At which biaxial strain in the (0001) plane does the volume per atom of ZnSe (wurtzite) come to 23.97 Å³, within 0.05 Å³? Calculations with PBE in VASP 6.6.1 answer this. Only the settings -1, 0, +1 and +2 % are available for this search.

Starting at 0 %, the calculation gives 23.62 Å³.

The value so far is too low. Since stretching a crystal usually gives it more volume, the search moves to +1 %, which gives 23.97 Å³. With this result inside the tolerance, the search concludes after two runs.